A screen of point defects in crystals that contain bismuth for a chosen change in volume per atom

This search asks which of 12 point defects in crystals that contain bismuth reaches a change in volume per atom of -0.829 %, within 0.200 %. The change in volume per atom is computed for a single candidate at each step, with LDA in GPAW 26.7.0. For each candidate, the distance to the site's neighbours is known from earlier calculations and appears below.

| candidate | crystal structure | defect | mean distance to neighbours (Å) |
|---|---|---|---|
| Bi2SeO2 | I4/mmm | 20% Te | 3.52 |
| Pt2Bi3 | P6_3/mmc | 16.7% Pb | 2.81 |
| Al2BiSb | R3m | Te-doped, cell of 28 atoms | 2.75 |
| Li2Mg2BiAs | P-4m2 | 25% Sn | 2.79 |
| BiSbTe2Se | R3m | 12.5% I, +1.5% biaxial strain in the (0001) plane | 3.17 |
| MnBi | NiAs type | 25% Sb | 2.68 |
| NaBiF4 | R-3m | Zn-doped, cell of 24 atoms | 2.25 |
| NaLaMg4Bi4 | P2/m | 25% Te | 3.08 |
| Cu2AuBi3 | P-3m1 | 25% Li | 2.82 |
| GaInBi2 | R3m | 12.5% Se | 2.70 |
| Bi2Se3 | R-3m | 8.33% Cl | 3.08 |
| BiTe | P-3m1 | 16.7% Se | 3.06 |

For point defects in crystals that contain bismuth, earlier results suggest a simple guide: a larger distance to the site's neighbours usually comes with a larger change in volume per atom.

1. We start with Bi2SeO2 with 20% Te, whose change in volume per atom comes out as 1.923 %.
2. Since the result is above the target, we pick a crystal with a smaller distance to the site's neighbours, namely BiSbTe2Se with 12.5% I (3.17 Å). It gives 0.473 %.
3. From a straight line through the last two points, the target should sit at a distance to the site's neighbours of about 2.86 Å. Cu2AuBi3 with 25% Li, at 2.82 Å, is the closest one left and gives 0.753 %.
4. The rule of thumb does not hold for Cu2AuBi3 with 25% Li, whose result moved away from the target. Other factors besides the distance to the site's neighbours matter, so we carry on. We need to come down, so we try a smaller distance to the site's neighbours: MnBi with 25% Sb at 2.68 Å, which gives -3.806 %.
5. The value falls short, so we look for a larger distance to the site's neighbours. Pt2Bi3 with 16.7% Pb has 2.81 Å and gives -0.516 %.
6. Drawing a straight line through the two latest results suggests a distance to the site's neighbours of about 2.80 Å. The closest remaining candidate is Li2Mg2BiAs with 25% Sn (2.79 Å), which gives -0.726 %.

That meets the target of -0.829 %, and this crystal is the one we were after.